Question: at which biaxial strain in the (001) plane does the band gap of WMo3O12 (Pm) reach 3.611 eV, within 0.010 eV? Answered with PBE0 calculations in the unnamed plane-wave code. Structures were relaxed beforehand with rVV10. The available settings are 0, +0.5, +1 and +1.5 %, and no runs can be made at other values.

At 0 % the calculation gives 3.347 eV. With the first run at one end of the range and its value too low, there is only one direction left to search. +1 % comes next and yields 3.524 eV. Drawing a straight line through the last two results gives about +1.49 %. +1.5 % is the nearest setting and yields 3.610 eV. This is within the tolerance, so the search ends.